The question is which pressure gives HfI2F2 (Cmmm) a mean nearest-neighbour distance of 2.329 Å, to within 0.001 Å. I answered it with PBE+D3(BJ) calculations in VASP. Runs are only available at 0, 0.5, 1 and 1.5 GPa.

The first run, at 0 GPa, gives 2.334 Å. Since pressure usually brings the atoms closer together and the value so far is too high, 0.5 GPa is the next setting to try. It gives 2.329 Å. This is within the tolerance, and the search is done.